We want to find the pressure that brings the volume per atom of Al2GaInN4 (P-6m2) to 11.11 Å³, with a tolerance of 0.02 Å³, using PET-OMAD-S+D3(BJ) calculations in UPET. We are restricted to the settings 0, 2, 4, 6 and 8 GPa, and no other runs can be performed.

The first run, at 0 GPa, gives 11.34 Å³. So far the value is too high. Since pressure lowers the volume per atom, the next setting should lie on the side that corrects this, and we therefore try 4 GPa, which gives 11.11 Å³. So 4 GPa is the answer, with a value of 11.11 Å³, reached after two runs.